Using PBE in CP2K, we calculated the band gap of one candidate at a time, looking among 15 crystals of space group Cm for a value of 1.200 eV within 0.060 eV. We took the crystal structures as previously relaxed with PBEsol. The mean atomic mass of each candidate was already known and was listed in the table below.

| candidate | mean atomic mass (u) |
|---|---|
| ScInBN3 | 35 |
| Ta5SbAs3 | 139 |
| Sc3AlIn2N6 | 40 |
| Ge3Te2S | 84 |
| HfSi3Ge2N8 | 37 |
| YScIn2N4 | 52 |
| AlIn2B3N6 | 31 |
| CrMoN2 | 44 |
| AlB5As2P4 | 30 |
| Al4Ga3As5P2 | 54 |
| Ge7Sn | 78 |
| ZnCd6Te6S | 110 |
| Ni7PtSiGe7 | 71 |
| LaY3Pt4Bi4 | 168 |
| Ba2Li2Cd3Sn3 | 98 |

For crystals of space group Cm, earlier results indicated that a higher mean atomic mass mostly went with a smaller band gap. We used this to choose among the candidates.

The search started with Ge3Te2S. Its band gap was 0.482 eV.

The value lay below the target, so the search moved to a lower mean atomic mass. For HfSi3Ge2N8, with 37 u, the calculation gave 1.581 eV.

The last value exceeded the target, so YScIn2N4, with its higher mean atomic mass of 52 u, was calculated next, giving 1.243 eV.

The result was within the tolerance of the target, which identified this crystal as the one sought.